Picking one of the crystals of space group P-3m1 by its Young's modulus

The search runs over 10 crystals of space group P-3m1. The target Young's modulus is 19 GPa, within 1 GPa. One candidate at a time gets a PBE+D3(BJ) calculation in VASP. First, the known values. Earlier calculations give each candidate's mean nearest-neighbour distance, as listed here.

| candidate | mean nearest-neighbour distance (Å) |
|---|---|
| Ga2S3 | 2.402 |
| ReTeSe | 2.581 |
| PtSeS | 2.461 |
| BiSe | 2.935 |
| Sn3PbI8 | 3.193 |
| Al2S3 | 2.356 |
| BiTe | 3.102 |
| ZrTiSe4 | 2.617 |
| ZrTi2S6 | 2.463 |
| In2S3 | 2.581 |

We can lean on earlier results for crystals of space group P-3m1. In those, the Young's modulus is mostly lower where the mean nearest-neighbour distance is larger. So we pick candidates with that in mind.

Take ReTeSe first. It gives 56 GPa. The value is above the target. Next comes a crystal with a larger mean nearest-neighbour distance: BiTe, at 3.102 Å. Its result is 62 GPa. The rule of thumb fails for BiTe. Its result is further from the target. The mean nearest-neighbour distance is only part of the picture. Next, Sn3PbI8 was chosen for its larger mean nearest-neighbour distance of 3.193 Å, since the previous value was too high. It yields 19 GPa. That result falls inside the tolerance. The search ends here with this crystal, after three runs.